### A search over the share of S replaced by Te for a wanted lattice parameter a of W2MoSe3S3 (single layer)

The aim of this experiment is to find the share of S replaced by Te at which W2MoSe3S3 (single layer) has a lattice parameter a of 3.4208 Å, with a tolerance of 0.0100 Å. The runs use Stillinger-Weber in LAMMPS. We can perform runs at 0, 33.3, 66.7 and 100 %, but at no other settings.

Starting at 0 %, the result is 3.2159 Å. The starting setting was the most extreme one available, and the value it produced was too low. It follows that the answer must lie among the settings on one side only. The next step therefore takes 33.3 %, with the result 3.2801 Å. The last step was not yet far enough. The next setting, 66.7 %, lies beyond it and gives 3.3522 Å. A linear estimate from the last two points puts the target near 98 %, so the run is made at 100 %, the closest setting available, and gives 3.4223 Å. That is within the tolerance, and no further run is needed.

The table below lists all runs described above, in the order in which they were carried out.

```
share replaced (%)   a (Å)
0                   3.2159
33.3                3.2801
66.7                3.3522
100                 3.4223
```